**Which of the crystals of three elements has the band gap we are after**

The question was which of 14 crystals of three elements has a band gap of 4.08 eV, within 0.10 eV. I calculated the band gap one candidate at a time with r2SCAN+rVV10 in the unnamed plane-wave code.

The mean atomic mass was already known for every candidate, as listed below.

```
candidate,structure,mean atomic mass (u)
Ba2HfO4,I4/mmm,74
LaGaO3,Imma,51
BaTiO3,cubic perovskite,47
CsPbBr3,cubic perovskite,116
SnClF,Pnma,58
PbZrO3,Amm2,69
MgO2H2,P-3m1,12
BiVO4,I4_1/amd,54
Na2CrO4,Cmcm,23
SrMoO4,I4_1/a,41
KMgF3,cubic perovskite,24
K2PtCl6,Fm-3m,54
K2CO3,P6_3/mmc,23
CdCO3,R-3c,34
```

For crystals of three elements, previous results suggest that the mean atomic mass and the band gap mostly move in opposite directions. Candidates with a higher mean atomic mass should therefore have a smaller band gap, and I chose on that basis. The first candidate was BaTiO3, and its band gap came out as 2.19 eV. The value was below the target. Going to a lower mean atomic mass meant MgO2H2, at 12 u, which gave 5.25 eV. Drawing a straight line through the last two points suggests a mean atomic mass of roughly 25 u. The closest remaining candidate is KMgF3, at 24 u, which gave 8.33 eV. With KMgF3, the value went the wrong way despite the rule of thumb. The mean atomic mass evidently isn't the whole story. Since the result was too high, I moved to a crystal with a higher mean atomic mass, SrMoO4 (41 u), and got 4.14 eV. Since this is within the tolerance, this crystal is the answer, found after four runs.